Films that contain silicon with a specified ionisation energy

Problem: which of 12 films that contain silicon has an ionisation energy of 9.078 eV within 0.200 eV? The ionisation energy is calculated one candidate at a time with HSE06@PBE in GPAW. The atomic positions and cell shapes come from an earlier relaxation with PBE.

Values of band gap for the candidates, from earlier calculations:

| candidate | crystal structure | film | band gap (eV) |
|---|---|---|---|
| Si2SO3(100) | – | 8 Å, S at the surface | 1.7 |
| SiGe(11-20) | R3m | 13.9 Å, H-capped | 1.4 |
| MgSiN2(100) | Pna2_1 | 5.3 Å | 3.5 |
| HfSiO4(110) | I4_1/amd | 11.7 Å | 6.3 |
| Si4SO7(110) | – | 12 Å, S at the surface | 4.3 |
| ZrSiO4(001) | I4_1/a | 10.6 Å | 6.1 |
| ZnSiN2(11-20) | R-3m | 8.5 Å | 2.5 |
| SiGe3(11-20) | R3m | 12.0 Å, H-capped | 1.4 |
| SiO2(100) | P4_12_12 | 10.2 Å | 4.1 |
| Si2Ge(001) | C2/c | 12.9 Å, H-capped | 1.3 |
| Si3Sn(11-20) | R3m | 8.1 Å, H-capped | 1.8 |
| SiC(110) | zinc blende | 14.0 Å, H-capped | 2.6 |

The choice is guided by earlier results for films that contain silicon, in which a larger band gap was mostly accompanied by a higher ionisation energy.

Run 1: ZnSiN2(11-20), 6.242 eV. The result falls short of the target. The next candidate has a larger band gap: ZrSiO4(001) (6.1 eV), giving 8.674 eV. Since the value lies below the target, HfSiO4(110) is chosen for its larger band gap of 6.3 eV. It yields 9.179 eV. This crystal is the one sought, and the search ends after three runs.